Target: a minimum direct gap of 7.385 eV for MoO3 (P2_1/m), to within 0.060 eV. Variable: strain along [100] under uniaxial stress. Calculations: M08-SO, VASP. The calculations used structures previously relaxed with r2SCAN+rVV10. Calculations are available only at -3, -1.5, 0, +1.5 and +3 %.

The search begins at -1.5 % with a result of 7.064 eV. The value falls short of the target. One run does not show which way to go, so the next is at 0 %, giving 7.421 eV. This satisfies the tolerance for the target value 7.385 eV, and the search ends after two runs. An interpolated estimate of the setting for exactly 7.385 eV is -0.15 %.